Finding the biaxial strain in the (001) plane that gives FeNi (P4/mmm) a target net spin moment per atom

The goal is the biaxial strain in the (001) plane that brings the net spin moment per atom of FeNi (P4/mmm) to 1.615 μB, within 0.005 μB. We calculate with PW91 in FLEUR MaX-R8.1. A prior relaxation with PBEsol provides the crystal structures for these calculations. For this question, the data set offers runs at -2, -1, 0, +1 and +2 % and nowhere else.

The first run, at 0 %, gives 1.593 μB. Since the value is too low and one run gives no direction, the next run goes to +1 %. It returns 1.617 μB. The target, 1.615 μB, is reached within the tolerance, and the search stops. An interpolation between the runs places the exact value of 1.615 μB near +0.92 %.